# Screening of crystals that contain chlorine for a target width of the top valence band

The objective was a width of the top valence band of 0.68 eV, within 0.07 eV, from one of 13 crystals that contain chlorine. Candidates were calculated one after another in the unnamed code with PBE.

Earlier calculations had given the following values of volume per atom for the candidates.

```
candidate         structure  volume per atom (Å³)
TlCl              CsCl type                  29.7
AgCl              rock salt                  22.1
CsPbCl3    cubic perovskite                  37.7
NaCl            zinc blende                  30.6
CsCl              CsCl type                  37.2
CuCl            zinc blende                  19.9
RbCl              rock salt                  37.6
KCl             zinc blende                  44.1
SrCl2              fluorite                  29.1
KCl               rock salt                  32.5
NaCl              rock salt                  23.1
ScCl3             ReO3 type                  31.0
LiCl              rock salt                  17.1
```

Previous results for crystals that contain chlorine had shown that a larger volume per atom was mostly accompanied by a smaller width of the top valence band, and the next pick was based on this. Run one was done for RbCl and gave 0.29 eV. Too low. The next candidate, KCl (rock salt), had a smaller volume per atom (32.5 Å³) and gave 0.45 eV. A linear estimate from the last two results placed the target near a volume per atom of 25.2 Å³. The closest remaining candidate, NaCl (rock salt) at 23.1 Å³, returned 0.71 eV. This crystal matched the requirement, and the search ended after three runs.